### Dependence of the density of Mo4Te5Se3 (Pm) on pressure, with a search for a set value

The question addressed here is at which pressure the density of Mo4Te5Se3 (Pm) equals 7.63 g/cm³ to within 0.05 g/cm³. Calculations with r2SCAN+D3(BJ) in VASP are used to answer it. The available runs are restricted to the settings 0, 2, 4 and 8 GPa.

The first run, at 0 GPa, gives 7.31 g/cm³. It is known that pressure raises the density. With the present value too low, the appropriate next setting is 2 GPa, and it gives 7.64 g/cm³.

This meets the target within the tolerance, and the search is concluded. The setting for exactly 7.63 g/cm³, interpolated between the runs, is about 1.94 GPa.